Searching crystals of space group F-43m for a target bulk modulus

Here the question is which of 12 crystals of space group F-43m gives a bulk modulus of 221 GPa. A deviation of 9 GPa is allowed. The bulk modulus is calculated candidate by candidate, using PBEsol in VASP. Each candidate's volume per atom comes from an earlier calculation. The table gathers these values.

| candidate | volume per atom (Å³) |
|---|---|
| HfSi4GeN8 | 9.4 |
| ZrSi4GeN8 | 9.4 |
| BeMoO4 | 19.7 |
| MgZrGaRu | 16.6 |
| Na2CdPb | 24.8 |
| TiGaFeCo | 11.8 |
| CsRbHfI6 | 42.0 |
| LiMgAgSn | 18.3 |
| TiAlIrW | 14.5 |
| LuYMgOs | 20.7 |
| MgCuPdSn | 16.1 |
| TiSi4GeN8 | 9.0 |

Among crystals of space group F-43m, a larger volume per atom mostly goes with a lower bulk modulus. Earlier results show this. We use it to pick the next candidate.

BeMoO4 is calculated first. The result is 85 GPa.

The result is below the target. A crystal with a smaller volume per atom is needed. TiSi4GeN8 has a volume per atom of 9.0 Å³, and it gives 274 GPa.

The last two results define a straight line. That line meets the target at a volume per atom near 12.0 Å³. So TiGaFeCo is next, at 11.8 Å³. It yields 216 GPa.

The value lies within the tolerance. The crystal we wanted has been found.